### The strain along [001] under uniaxial stress at which CaF2 (fluorite) reaches the wanted minimum direct gap

We looked for the strain along [001] under uniaxial stress that brings the minimum direct gap of CaF2 (fluorite) to 8.113 eV, with a tolerance of 0.010 eV, using r2SCAN+D3(BJ) in GPAW. Only the settings 0, +1, +2 and +3 % were possible for the runs.

At 0 %, the result is 8.328 eV. The value from the first run, at the extreme setting, was too high. With only one direction left to go, we moved on to +1 %. This run gave 8.262 eV. Following a straight line through the two latest points, the target should be at roughly +3.3 %. At +3 %, the closest setting available, we get 8.110 eV. That lies within the tolerance of the target, so no more runs are needed.